For HfNb2N3 (P4/mmm), the question was which pressure would bring the lattice parameter c to 13.2504 Å, within 0.0040 Å. Runs with PBEsol in VASP were made to settle it. Runs could be carried out only at 0, 1.5, 3, 4.5 and 6 GPa, so the search was restricted to these settings.

Starting at 1.5 GPa, we found 13.2641 Å.

At this stage the value was too high. It is known that pressure usually shortens the lattice parameters. The search therefore continued with 4.5 GPa, and the result was 13.2219 Å.

From the last two runs, a linear estimate put the target at about 2.5 GPa. The nearest setting we could use was 3 GPa. It gave 13.2427 Å.

The search stopped at the neighbouring settings 1.5 GPa and 3 GPa. Their results enclosed the target of 13.2504 Å, yet neither came within the tolerance. Of the two, 3 GPa came closer, giving 13.2427 Å. Interpolating in a straight line gave an estimate of about 2.5 GPa.